Setting the pressure to reach a wanted lattice parameter c for ZrC (NiAs type)

The task: find the pressure at which ZrC (NiAs type) has a lattice parameter c of 5.265 Å, give or take 0.005 Å. Each trial is a PET-OMat-S calculation run in UPET 0.3.1. Keep in mind that results can be obtained for 0, 5, 10 and 15 GPa only, so those are the settings we can check.

As a starting point we take 5 GPa, which gives 5.298 Å.

The current value is too high, and pressure usually shortens the lattice parameters. Both together point to 10 GPa as the next setting. Running it gives 5.262 Å.

We are within the tolerance now, and the search stops.